# Finding a target band gap within crystals that contain scandium

Here I try to find, out of 12 crystals that contain scandium, one whose band gap is 0.98 eV within 0.10 eV. Each candidate is calculated separately with PBE in VASP 6.6.1.

I list below the mean nearest-neighbour distance of each candidate, as known from earlier calculations.

<table>
<tr><th>candidate</th><th>mean nearest-neighbour distance (Å)</th></tr>
<tr><td>YSc2AlN4 (Cccm)</td><td>2.21</td></tr>
<tr><td>Li2ScNbS4 (P2/m)</td><td>2.55</td></tr>
<tr><td>ScFeBi2O6 (R3)</td><td>2.07</td></tr>
<tr><td>ScAuGe (half-Heusler)</td><td>2.72</td></tr>
<tr><td>Sc3Al3Ga2N8 (Cm)</td><td>2.06</td></tr>
<tr><td>ScZnGaO4 (R3m)</td><td>1.99</td></tr>
<tr><td>La2ScAlO6 (R3)</td><td>2.07</td></tr>
<tr><td>LaScNb2O8 (C2)</td><td>1.96</td></tr>
<tr><td>Sc2TiFeO6 (Amm2)</td><td>1.88</td></tr>
<tr><td>ScRu3C (Pm-3m)</td><td>2.21</td></tr>
<tr><td>Sc2TaAsN4 (P-6m2)</td><td>2.23</td></tr>
<tr><td>Sc2Zn2P2C (P-6m2)</td><td>2.26</td></tr>
</table>

Earlier results for crystals that contain scandium show that those with a larger mean nearest-neighbour distance mostly have a smaller band gap. I used this to choose among the candidates. Starting with LaScNb2O8, I obtain a band gap of 3.29 eV. To bring the value down, I pick Sc2Zn2P2C, with a larger mean nearest-neighbour distance (2.26 Å), and get 0.00 eV. The last result falls short, so I turn to ScFeBi2O6, whose mean nearest-neighbour distance of 2.07 Å is smaller. This gives 0.98 eV. So this crystal is the one I was looking for, found after three runs.